This section describes a search for the pressure at which the calculated density of BaTaTe3 (P6_3/mmc) equals 7.8 g/cm³ within 0.1 g/cm³. All runs used PBEsol as implemented in GPAW 26.7.0. Runs are available at 0, 1.5, 3 and 4.5 GPa and at no other settings.

We began at 0 GPa, which yields 7.5 g/cm³. Given that pressure raises the density, and that the value found so far is too low, the search continues at 3 GPa. The result there is 8.0 g/cm³.

From the last two runs, a linear estimate puts the target at approximately 1.8 GPa. At 1.5 GPa, the closest available setting, the value is 7.8 g/cm³. This meets the target within the tolerance, and the search is therefore complete.